# In2Te3 (single layer): finding the biaxial strain in its plane that gives the wanted work function

I looked for the biaxial strain in its plane that gives In2Te3 (single layer) a work function of 5.387 eV, allowing 0.020 eV either way. The calculations use PBEsol in GPAW 26.7.0. The available runs cover -2, -1, 0, +1 and +2 % and nothing in between.

The run at -2 % comes out at 5.169 eV. My first run used a setting at one end of the available range, and the value came out too low. That left only the settings on one side. I ran -1 % next, and it gave 5.255 eV. A straight line through the last two runs reaches the target at about +0.5 %. The nearest setting available is +1 %, which gives 5.428 eV. The target sits between the values at -1 % and +1 %. At 0 %, in between, I get 5.347 eV. Neither 0 % nor +1 % gives a result within the tolerance, although these neighbouring settings bracket the target of 5.387 eV. 0 % is the closer of the two, with 5.347 eV. If the value changes linearly between them, the target lies at about +0.5 %.